**Finding the biaxial strain in the (111) plane that gives LiAu (CsCl type) a chosen volume per atom**

Calculations with PW91 in GPAW 26.7.0 seek the biaxial strain in the (111) plane at which the volume per atom of LiAu (CsCl type) equals 16.2 Å³, within 0.1 Å³. Calculations are available only at 0, +1, +2 and +3 %.

A first calculation at 0 % yields 15.4 Å³. The result so far was too low. Since stretching a crystal usually gives it more volume, the next run used +1 %. It gave 15.7 Å³. By a linear estimate, the target lies at about +2.7 %. The run is made at +3 %, the nearest possible setting. It yields 16.2 Å³. This is close enough to the target. The search took three runs in all.

Each run described above is listed below. The rows follow the order of the runs.

```
strain (%)  volume per atom (Å³)
0                           15.4
1                           15.7
3                           16.2
```